# Degree of spin polarisation near the Fermi level among crystals that contain ruthenium

Question: which of 9 crystals that contain ruthenium has a degree of spin polarisation near the Fermi level of 75.29 %, within 3.00 %? The degree of spin polarisation near the Fermi level is calculated with r2SCAN+rVV10 in the unnamed plane-wave code, one candidate at a time. Before these calculations, the structures were relaxed with PBE.

Candidates and their known mean atomic mass:

| candidate | structure | mean atomic mass (u) |
|---|---|---|
| BaSrRu2O6 | I-42m | 52.3 |
| Ni3Ru | R-3m | 69.3 |
| Co3RuSi4 | R3 | 48.8 |
| Fe3RuN | C2 | 56.5 |
| CuAuPtRu | Pmm2 | 139.2 |
| SrCaRu2O6 | I-42m | 42.6 |
| Ru4SiGe | P-6m2 | 84.2 |
| SrRu2PbO6 | I-42m | 59.3 |
| Mn3RuN | C2 | 56.0 |

The choice rests on earlier results for crystals that contain ruthenium. In these, the degree of spin polarisation near the Fermi level mostly falls as the mean atomic mass rises.

1. The first candidate is Ni3Ru. Its degree of spin polarisation near the Fermi level comes out at 32.91 %.
2. The last result is too low. So a crystal with a lower mean atomic mass is next: SrCaRu2O6, with 42.6 u. It gives 96.24 %.
3. Linear estimate from the last two results: a mean atomic mass of about 51.4 u. The nearest remaining candidate is BaSrRu2O6 (52.3 u). Result: 76.17 %.

The tolerance is met, so this is the crystal we wanted.